For CrSb (NiAs type), the pressure giving a volume per atom of 18.035 Å³ within 0.070 Å³ is located by calculations with LDA in VASP. Calculations are available only at the following settings: 0, 2.5, 5, 7.5 and 10 GPa.

The first run, at 7.5 GPa, gives 17.379 Å³.
It is known that pressure lowers the volume per atom. As the value was too low, the search moved to 5 GPa, and the result was 17.696 Å³.
A straight line through the last two runs reaches the target at about 2.3 GPa. The nearest available setting is 2.5 GPa, which gives 18.051 Å³.
The deviation from the target is within the tolerance. The search therefore ends.

The runs described above are given in the table below in chronological order.

| pressure (GPa) | volume per atom (Å³) |
|---|---|
| 7.5 | 17.379 |
| 5 | 17.696 |
| 2.5 | 18.051 |